**Search among crystals that contain copper for a set elastic constant C11**

Search among 11 crystals that contain copper for an elastic constant C11 of 312.5 GPa, tolerance 9.0 GPa. Method: PET-OMat-S in UPET 0.3.1, one candidate per run.

Earlier calculations give the volume per atom of each candidate:

```
candidate	structure	volume per atom (Å³)
Al7CuRu8	I4/mmm	13.47
Al7Co2Cu3Ru2	P4mm	12.91
Ni2Cu3Pd4Sn3	P3m1	15.14
GaCoCu2	P4mm	12.09
Ni2CuRu	P-6m2	11.95
CuAuPdSn	P3m1	19.20
AlInCu2Pt2	P-6m2	14.95
In2FeCu4Mo	R-3m	14.79
Al2Cu3Ir3	R-3m	13.87
Ni4Cu5Sn3	P3m1	13.66
NaZnCuTe2	P-4m2	26.31
```

Earlier results for crystals that contain copper show that a larger volume per atom mostly goes with a lower elastic constant C11. This guides the choice. We start with AlInCu2Pt2. Result: 231.7 GPa. The value falls short. A crystal with a smaller volume per atom should help. Ni2CuRu, at 11.95 Å³, gives 309.8 GPa. This is the crystal in question, and the search is done.